### Effect of pressure on the volume per atom of Ni3Pd (Fm-3m)

At which pressure does the volume per atom of Ni3Pd (Fm-3m) equal 11.7 Å³, within 0.1 Å³? The question is answered by PBE calculations in GPAW 26.7.0. Results may be obtained at 0, 2, 4 and 8 GPa, but not at intermediate or other settings.

At 0 GPa, the first run yields 12.2 Å³. At this stage the result was too high. It is known that pressure lowers the volume per atom. Accordingly, the search moved to 2 GPa, where the calculated value was 12.1 Å³. A linear estimate from the last two runs places the target near 10.0 GPa. The closest available setting is 8 GPa, which gives 11.7 Å³. As this is within the tolerance of the target value, no further runs were made. The search required three runs.